Which of the crystals of space group I4/mmm meets a set volume per atom

Using GPAW 26.7.0 with PBEsol, we calculate the volume per atom of 12 crystals of space group I4/mmm one at a time, until one reaches 18.86 Å³ within 0.50 Å³.

The table below lists the mean atomic mass of each candidate, which is already known.

\begin{tabular}{lr}
\hline
candidate & mean atomic mass (u) \\
\hline
HfV2Co2 & 79.6 \\
TiGa5Cu2 & 65.4 \\
Fe2CoNi & 57.3 \\
In2Cd & 114.0 \\
Rb3CrH6 & 31.4 \\
LaPd2Ge2 & 99.4 \\
KGa2In2 & 81.6 \\
SrPd2P2 & 72.5 \\
Al2Mo & 50.0 \\
Ta2O5 & 63.1 \\
TiNb2N3 & 45.9 \\
VAl2 & 35.0 \\
\hline
\end{tabular}

For crystals of space group I4/mmm, earlier results mostly pair a higher mean atomic mass with a larger volume per atom. Candidates are picked with this in mind.

1. Starting from TiNb2N3, the calculated volume per atom is 10.10 Å³.
2. Since the result falls short, the next pick has a higher mean atomic mass: LaPd2Ge2 at 99.4 u, yielding 18.98 Å³.

This crystal is the one sought, so the search ends after two runs.